**Looking among crystals that contain silicon for a set Young's modulus**

Aim: among 11 crystals that contain silicon, find one with a Young's modulus of 240.90 GPa, within 7.00 GPa. Candidates are calculated one by one with PW91 in SIESTA 5.4.2. From earlier calculations, the candidates have the following values of volume per atom.

```
candidate	structure	volume per atom (Å³)
ZrSi	rock salt	19.8
SiSn	zinc blende	28.3
Nb3Si	Pm-3n	16.8
MgSiN2	I-42d	10.9
PdSi	CsCl type	14.7
LuIn2Si	P4/mmm	22.2
Si2PbC3	P3m1	13.2
OsSi	P2_13	13.9
MgSiP2	I-42d	21.6
MgSiAs2	I-42d	24.5
SiSn	P3m1	28.3
```

For crystals that contain silicon, earlier results link a larger volume per atom with a lower Young's modulus in most cases. That trend steers the choice of candidate.

The search starts with Nb3Si, whose Young's modulus comes out at 207.66 GPa.

Too low. The next candidate should have a smaller volume per atom, so OsSi (13.9 Å³) is tried. It gives 215.19 GPa.

That is too low, so next comes a crystal with a smaller volume per atom: MgSiN2, at 10.9 Å³. It gives 238.02 GPa.

The crystal matches the target of 240.90 GPa, so no further crystals need checking.